For ZnGa4CdO8 (F-43m), the question was which share of Ga replaced by Al would bring the mean nearest-neighbour distance to 1.942 Å, within 0.001 Å. Runs with PBEsol in Quantum ESPRESSO 7.5 were made to settle it. Calculations were limited to the settings 0, 25, 50, 75 and 100 %.

The search started with a run at 0 %, which gave 2.002 Å. With the first run at the end of the available range and its result too high, every remaining candidate lay on one side. We took 50 % next and obtained 1.951 Å. Since the last step had not gone far enough, we continued to 100 %, which gave 1.940 Å. The results at 50 % and 100 % enclosed the target, so 75 % was chosen next. This gave 1.945 Å. No setting met the target. The results for 75 % and 100 %, two neighbouring settings, bracketed 1.942 Å, but both lay outside the tolerance. The nearest was 100 % at 1.940 Å, and linear interpolation between them put the target at roughly 90 %.

All runs from this exercise are collected in the following table in the order in which they were made.

\begin{tabular}{lr}
\hline
share replaced (\%) & mean nearest-neighbour distance (Å) \\
\hline
0 & 2.002 \\
50 & 1.951 \\
100 & 1.940 \\
75 & 1.945 \\
\hline
\end{tabular}